At what biaxial strain in the (010) plane does the band gap of YInN2 (P2_1/m) reach 1.089 eV, within 0.020 eV? Calculations with r2SCAN in VASP answer this. Only a limited set of settings is available. It consists of -1.5, 0, +1.5 and +3 %.

At -1.5 %, the first run gives 1.204 eV. The first run used the setting at one end of the range. Its result was too high. Only settings on one side remain, so +1.5 % comes next. It gives 0.960 eV. Draw a straight line through the last two results. It hits the target at about -0.1 %. We run the nearest setting, 0 %, and get 1.082 eV. It meets the tolerance. In total the search took three runs.